The aim is the pressure that brings the lattice parameter b of In3Ni2Pd (Cmmm) to 9.0907 Å, within 0.0100 Å. Calculations with PBEsol in SIESTA answer this. Calculations are available only at 0, 3, 6 and 12 GPa.

The first run, at 0 GPa, gives 9.1762 Å.

6 GPa is chosen next because the value is too high and pressure usually shortens the lattice parameters. It gives 9.0245 Å.

A straight line through the last two runs reaches the target at about 3.4 GPa. The nearest available setting, 3 GPa, gives 9.0950 Å.

The result matches the target of 9.0907 Å within tolerance, and no further runs are needed.